Sought: the biaxial strain in the (001) plane at which the mean nearest-neighbour distance of BN (zinc blende) reaches 1.5715 Å, within 0.0020 Å. This is answered by calculations with PBE+D4 in VASP 6.6.1. Only the settings -2, -1, 0, +1 and +2 % can be used for runs.

First, -2 % is tried, giving 1.5462 Å. The value so far is too low. Since stretching a crystal usually moves its atoms apart, 0 % was run next. It gave 1.5622 Å. A straight line through the two latest results meets the target at about +1.2 %. The setting +1 % is taken as nearest and gives 1.5703 Å. The target of 1.5715 Å is met within the tolerance. The search is complete after three runs.